**Setting the strain along [0001] under uniaxial stress to match a wanted volume per atom for AlFeBi2O6 (R3)**

At what strain along [0001] under uniaxial stress does AlFeBi2O6 (R3) reach a volume per atom of 12.64 Å³, to within 0.03 Å³? To find out, we run MACE-MPA-0 calculations in MACE at several settings. You can choose from -3, -1.5, 0, +1.5 and +3 %. Other settings cannot be run.

The first run, at +1.5 %, gives 12.50 Å³. The result so far is too low. Since stretching a crystal usually gives it more volume, the next run moves to +3 %, which gives 12.65 Å³. That is close enough to 12.64 Å³, and the search ends after two runs.